Using r2SCAN in GPAW 26.7.0, we calculate the minimum direct gap of 12 crystals that contain boron one by one until a value of 1.306 eV, within 0.200 eV, is found.

As a starting point, the table below gives the formation energy of each candidate, taken from earlier calculations.

| candidate | formation energy (eV/atom) |
|---|---|
| NaBCl4 (Cmcm) | −1.4220 |
| LuScB2S6 (R-3) | −1.3296 |
| ScB3N4 (P-43m) | −0.7338 |
| B3P2N (Imm2) | −0.4017 |
| B4SbAsP2 (Pmm2) | −0.1041 |
| ScAl2B5As8 (Cm) | −0.0512 |
| BSbO4 (I-4) | −1.7603 |
| B3Sb2As (Imm2) | 0.1970 |
| In5BN6 (R3) | −0.0745 |
| In3BN4 (Pm) | −0.0352 |
| B4AsN3 (Cm) | −0.3732 |
| Al5BN6 (R3) | −1.4189 |

Earlier results for crystals that contain boron show a tendency for the minimum direct gap to be smaller when the formation energy is higher. This is used to guide the selection.

For In3BN4, the first candidate, the minimum direct gap comes out as 0.436 eV. With the result below the target, we continue with B4AsN3, whose formation energy is lower at −0.3732 eV/atom. It gives 0.428 eV. Contrary to the rule of thumb, B4AsN3 takes the result further from the target. The formation energy evidently does not decide alone, and we continue. With the result below the target, we continue with ScB3N4, whose formation energy is lower at −0.7338 eV/atom. It gives 4.000 eV. A linear estimate from the last two results places the target near a formation energy of −0.4618 eV/atom. The closest remaining candidate is B3P2N (−0.4017 eV/atom), which yields 1.380 eV. This value agrees with the target of 1.306 eV within the tolerance, so this crystal is the one looked for.